**Screening films with (110) faces by electron affinity**

Using VASP with HSE06, candidates from 14 films with (110) faces are calculated one by one until the electron affinity matches 4.03 eV within 0.10 eV. The crystal structures were relaxed beforehand with PBEsol, a different method from the one used for these values.

Known from earlier calculations, the band gap of each candidate is given in the following table.

| candidate | crystal structure | film | band gap (eV) |
|---|---|---|---|
| KH(110) | rock salt | 11.9 Å | 3.3 |
| AgCl(110) | rock salt | 15.4 Å | 2.4 |
| Be5Sn5Sb6As4(110) | – | 11 Å, As at the surface | 0.5 |
| Ga2SbAs(110) | – | 9 Å, As at the surface | 1.2 |
| CdSe(110) | zinc blende | 12.9 Å | 2.1 |
| Cs2WI2Cl4(110) | – | 7 Å, I at the surface | 0.3 |
| GaCuSe2(110) | I-42d | 9.9 Å | 2.1 |
| SnSiO4(110) | C222_1 | 15.3 Å | 4.3 |
| LiAlH4(110) | P-43m | 14.2 Å | 4.6 |
| ZnTe(110) | zinc blende | 17.2 Å | 2.5 |
| Cs2PtH2Br4(110) | – | 8 Å, H at the surface | 3.7 |
| SrZnTe2(110) | – | 9 Å, Zn at the surface | 0.8 |
| TlCuSe2(110) | I-42d | 8.3 Å | 0.8 |
| GaAs(110) | zinc blende | 8.0 Å | 1.7 |

In earlier results for films with (110) faces, crystals with a larger band gap mostly show a smaller electron affinity. That is the rule used here to select candidates.

The search begins with SrZnTe2(110), whose electron affinity is 5.39 eV. That is too high, so the next candidate should have a larger band gap: AgCl(110), with 2.4 eV. It gives 4.05 eV. Since the result lies within the tolerance, the search is over and this crystal is the one sought.